### Adjusting the share of Te replaced by Se to reach a target lattice parameter a in ZnCu2GeTe4 (I-4)

At which share of Te replaced by Se does the lattice parameter a of ZnCu2GeTe4 (I-4) come to 5.98 Å, within 0.02 Å? This is found out here by a series of calculations with r2SCAN, carried out in the unnamed plane-wave code. Runs are restricted to a fixed set of settings, namely 0, 25, 50, 75 and 100 %.

To begin with, a calculation is made at 0 %. It gives 6.02 Å. The search was started at an extreme setting, and the result came out too high. Only one direction is left open. With 50 %, the next run yields 5.81 Å.

At 0 % and 50 %, one result is above the target and the other below it. A run at 25 %, between the two, gives 5.92 Å. The target of 5.98 Å lies between the results for the neighbouring settings 0 % and 25 %, but neither result is within the tolerance. No setting meets the target. The closest is 0 %, with 6.02 Å. A straight line between the two results reaches the target at about 10 %.